**Which of the films that contain magnesium has the wanted band gap**

The question is this. Which of 13 films that contain magnesium has a band gap of 2.76 eV, within 0.10 eV? The band gap is calculated for one candidate at a time, with PBEsol in VASP 6.6.1.

Earlier calculations give the mean nearest-neighbour distance for every candidate. The following table lists them.

```
candidate          crystal structure                     film  mean nearest-neighbour distance (Å)
Mg3ZnSe4(11-20)                 R-3m                    5.7 Å                               2.5953
Mg3HgSe2S2(11-20)               P3m1                    8.3 Å                               2.4561
MgHg4Te5(100)                  I-4m2                    9.2 Å                               2.7636
La3Mg2Ag3(111)                     –  12 Å, Ag at the surface                               3.0067
Mg2ZnBeO4(110)                     –   8 Å, Be at the surface                               1.9377
CaMg2Bi2(11-20)                P-3m1                    4.7 Å                               2.9392
MgIn(110)                     P4/mmm                   18.3 Å                               3.1472
MgZnTe2(11-20)                  P3m1                    4.4 Å                               2.6063
La2MgTiO6(010)                P2_1/c                    8.4 Å                               2.0169
MgCdSe2(100)                  Pmn2_1                    8.5 Å                               2.5445
MgSiO3(001)                     C2/m                   11.0 Å                               1.6972
MgCd2O3(11-20)                  P3m1                    6.9 Å                               2.0234
SrMgSe2(110)                  P4/mmm                    8.9 Å                               2.7942
```

The choice is guided by a trend. For films that contain magnesium, those with a larger mean nearest-neighbour distance mostly show a smaller band gap. A first calculation, for MgIn(110), gives a band gap of 0.00 eV. Too low. We move to a smaller mean nearest-neighbour distance and select MgCd2O3(11-20), with 2.0234 Å. There the value is 1.10 eV. The result lies below the target. We therefore turn to a crystal with a smaller mean nearest-neighbour distance: MgSiO3(001), at 1.6972 Å. Its value is 2.68 eV. This is the crystal we were looking for.